We want to find the share of Sn replaced by Ge at which MgSn3O4 (single layer) has a lattice parameter a of 5.3923 Å, allowing a tolerance of 0.0100 Å. The calculations use PBEsol in SIESTA 5.4.2. The calculations are restricted to the following settings: 0, 33.3, 66.7 and 100 %.

At 100 %, the starting point, the result is 5.2581 Å.

The starting setting was at one end of the range, and the value it produced is too low. This leaves only settings on one side to try. We therefore continue with 33.3 %, which yields 5.3872 Å.

Since this matches the target of 5.3923 Å within the tolerance, no further runs are needed.